At which biaxial strain in the (0001) plane does the density of ZrCo6Ge6 (P6/mmm) reach 8.672 g/cm³, within 0.030 g/cm³? Calculations with PBE in VASP 6.6.1 answer this. Runs are possible only at -1.5, 0, +1.5 and +3 %.

A first run at 0 % yields 8.464 g/cm³. With the value too low, the search moves toward −1.5 % because stretching a crystal usually lowers its density. That run gives 8.654 g/cm³. The tolerance is met, which completes the search after two runs.